Picking out a crystal of wanted bulk modulus from crystals that contain oxygen

Target: a bulk modulus of 130.9 GPa, within 6.0 GPa, from a pool of 14 crystals that contain oxygen. Each run covers one candidate, using MACE-MPA-0 in MACE. From earlier calculations, the volume per atom of every candidate is already known:

```
candidate   structure  volume per atom (Å³)
Li2ZrWO6         P4/m                 12.23
Sr2ZrPbO6       Fm-3m                 15.20
In2AgAuO4       P-6m2                 15.57
GeCO4              P1                 13.17
HfTi2Pb3O9       P4mm                 14.42
Mg5Cd2O7         R-3m                 10.75
ZrNbO4         Pmc2_1                 11.67
DyTaO4           P2/c                 12.60
Sr2ZrPbO6        P4/m                 14.89
HfTa3O8          Cmmm                 10.55
ZnAl5O8         F-43m                  9.51
Bi3SbPClO4         Cm                 20.08
GeO2           rutile                  9.73
Ti2SnPbO6        P4mm                 14.56
```

For crystals that contain oxygen, earlier results mostly pair a larger volume per atom with a lower bulk modulus. Candidates are picked with this in mind. A first run on HfTi2Pb3O9 yields 69.4 GPa. Since the result falls short, the next pick has a smaller volume per atom: Li2ZrWO6 at 12.23 Å³, yielding 128.2 GPa. That matches the target of 130.9 GPa, and the search among crystals stops here.